We look for the share of B replaced by C that brings the distance to the site's neighbours of YB2 (P6/mmm) to 1.846 Å, allowing a deviation of 0.004 Å. Each run uses r2SCAN in VASP. Keep in mind that the crystal can be computed at 0, 6.25, 12.5 and 25 % only.

A first run is made at 6.25 %, and it gives 1.868 Å. This is too high, and a single run does not show which way to go, so a second run is made at 0 %. It gives 1.906 Å. A linear estimate based on the last two runs gives about 9.9 %. Running at the nearest setting, 12.5 %, yields 1.845 Å. This meets the target of 1.846 Å within the tolerance, and the search ends.